**Finding the strain along [010] under uniaxial stress at which TiNb3O8 (Cmmm) reaches a target density of states near the Fermi level**

The aim is to find the strain along [010] under uniaxial stress at which TiNb3O8 (Cmmm) has a density of states near the Fermi level of 0.626 states/eV per atom, within 0.005 states/eV per atom. Each run is a PBE calculation in the unnamed code. Calculations are limited to -4.5, -3, -1.5 and 0 %.

Starting at 0 % gives 0.519 states/eV per atom. Too low at the extreme setting, so the next run moves inward. At -3 % the result is 0.586 states/eV per atom. The last two results, joined by a straight line, reach the target at about -4.8 %. At -4.5 %, the nearest available setting, the result is 0.625 states/eV per atom. That meets the target of 0.626 states/eV per atom. Search complete.